### Biaxial strain in the (010) plane as a control parameter for the in-plane stress of V2WMoS8 (Pmm2)

At which biaxial strain in the (010) plane does the in-plane stress of V2WMoS8 (Pmm2) reach 3.0 GPa, within 0.4 GPa? This section answers the question with PBE+D3(BJ) calculations in VASP. Calculations are available only at -1.6, -0.8, +0.8 and +1.6 %.

Beginning at +0.8 %, the calculation returns 2.0 GPa.
It is known that more stretching needs more tensile stress. Given a result that is too low, the search continued with +1.6 %, which gave 3.9 GPa.
The neighbouring settings +0.8 % and +1.6 % give results on either side of 3.0 GPa, both outside the tolerance. No setting in the search satisfies it. The best available is +1.6 %, with 3.9 GPa, while a linear estimate puts the target at about +1.22 %.